Matching a set effective hole mass within crystals that contain cadmium

Candidates: 11 crystals that contain cadmium. Target: an effective hole mass of 0.11 mₑ, within 0.01 mₑ. Method GLLB-SC, code GPAW 26.7.0, one candidate per run. All calculations start from structures previously relaxed with r2SCAN. The band gap of each candidate is known from previous calculations:

```
candidate     structure  band gap (eV)
MgCd5S6              Cm          2.818
Be3Cd3SeS5         P3m1          3.031
ZnCd3HgSe5           Cm          0.943
Cd4TeSe2S          Pmm2          1.064
Cd5Se4S             R3m          1.440
Cd5HgS6              Cm          1.835
CdSe        zinc blende          1.383
Cd6TeSe3S2           Pm          1.088
BeCd5SeS5            Cm          2.426
MgZnCd2Te4           Cm          2.000
ZnCdHgTe3          Imm2          0.639
```

For crystals that contain cadmium, previous results link a larger band gap to a larger effective hole mass in most cases, which informs the next choice.

Starting with Cd4TeSe2S gives an effective hole mass of 0.26 mₑ. Too high. The next choice is ZnCdHgTe3, whose band gap is smaller at 0.639 eV. It yields 0.11 mₑ. It matches the target of 0.11 mₑ. Search complete after two runs.